## The formation energy of crystals that contain palladium: a search for a given value

Which of 12 crystals that contain palladium has a formation energy of -0.3577 eV/atom, within 0.0200 eV/atom, is examined here with MACE-MPA-0 in MACE, the formation energy being calculated for one candidate at a time. The following table lists the candidates together with their volume per atom, taken from earlier calculations.

| candidate | structure | volume per atom (Å³) |
|---|---|---|
| PdPtS2 | P-3m1 | 16.90 |
| Ni6Pd | R-3 | 11.62 |
| HfTiZnPd | P4/mmm | 17.00 |
| FeNi2Pd2Pt | C2 | 13.71 |
| KPd2O3 | R-3m | 17.45 |
| AuPd2Sn | Heusler | 17.41 |
| Nb3Pd4 | I4/mmm | 16.64 |
| Co4CuPdPt2 | P2/m | 13.11 |
| Fe3Co4Pd5 | Pmmm | 13.37 |
| TaPdSi | P-62m | 14.95 |
| Fe7CoNi5Pd | P4mm | 11.83 |
| NiCuPd4Sn2 | Pmmm | 15.69 |

Earlier results indicate that, within crystals that contain palladium, the formation energy mostly falls as the volume per atom rises: those with a larger volume per atom have a lower formation energy. The search was directed on this basis.

The first crystal examined is PdPtS2, and its formation energy is -0.0765 eV/atom. The value is too high, and KPd2O3, having a larger volume per atom of 17.45 Å³, is therefore examined. It gives -0.9192 eV/atom. From a straight line through the last two points, the target is expected near a volume per atom of 17.08 Å³. Among those remaining, HfTiZnPd (17.00 Å³) is nearest, and its calculation gives -0.3637 eV/atom. The target of -0.3577 eV/atom is reached within the tolerance, and the search was completed after three runs with this crystal.